Using PBEsol in Quantum ESPRESSO, I searched for the biaxial strain in the (0001) plane that brings the transverse speed of sound of SrGaGeH (P3m1) to 2.77 km/s, within 0.01 km/s. The available settings are 0, +1, +2 and +3 %. No runs are possible between or beyond these values.

The search began at 0 %, with a result of 2.87 km/s. The first run, made at the limit of the available settings, produced a value that was too high. All remaining candidates therefore lay on one side of it, and of these I took +1 %, which gave 2.84 km/s. Following a straight line through the last two runs leads to about +3.3 %. The nearest available setting, +3 %, gave 2.76 km/s. Since this lies within the tolerance, no further runs were needed. The search took three runs in total.

The table below lists every run described above, in the order in which I made them.

| strain (%) | transverse speed of sound (km/s) |
|---|---|
| 0 | 2.87 |
| 1 | 2.84 |
| 3 | 2.76 |